Here the task is to tune the biaxial strain in the (0001) plane until the band gap of In2SeS (P-6m2) is 1.03 eV, within 0.03 eV. The runs are done with HSE06@PBE in GPAW. The structures used here come from an earlier relaxation with PBE+D3(BJ). The available runs cover -1.6, -0.8, 0, +0.8 and +1.6 %, and no other settings.

We start at 0 % and get 1.20 eV. The value lies above the target, and one run alone does not show the direction. So we also calculate at +0.8 % and get 1.05 eV. This is within the tolerance, so the search ends here.